The question is which biaxial strain in the (001) plane brings the band gap of In8Te3Se3S2 (Pm) to 0.62 eV, within 0.04 eV. Calculations with r2SCAN+D3(BJ) in GPAW answer it. The set of possible settings is limited to -1, 0, +1 and +2 %.

Starting at 0 % yields 0.70 eV. The value is too high, and one run gives no direction. So the next run is at +2 %. It gives 0.35 eV. The target lies between the results at 0 % and +2 %. The next run is at +1 %, between the two. It gives 0.52 eV. No available setting hits 0.62 eV within the tolerance. The target lies between the results for 0 % and +1 %. The closest is 0 %, with 0.70 eV. Interpolating linearly between 0 % and +1 % gives about +0.4 %.